## Target density for TiRu (CsCl type), varying the pressure

Target: a density of 8.64 g/cm³ for TiRu (CsCl type), within 0.01 g/cm³, to be reached by adjusting the pressure. Runs use PBE in VASP. We can run at 0, 1.5, 3 and 4.5 GPa, nothing in between.

Starting at 0 GPa: 8.47 g/cm³. Next run: 3 GPa, chosen because the value is too low and pressure raises the density. It gives 8.58 g/cm³.

The last two runs give a linear estimate of about 4.6 GPa. Nearest available: 4.5 GPa, with 8.64 g/cm³. This is within the tolerance, so the search ends.

Runs described so far, listed in the order made:

| pressure (GPa) | density (g/cm³) |
|---|---|
| 0 | 8.47 |
| 3 | 8.58 |
| 4.5 | 8.64 |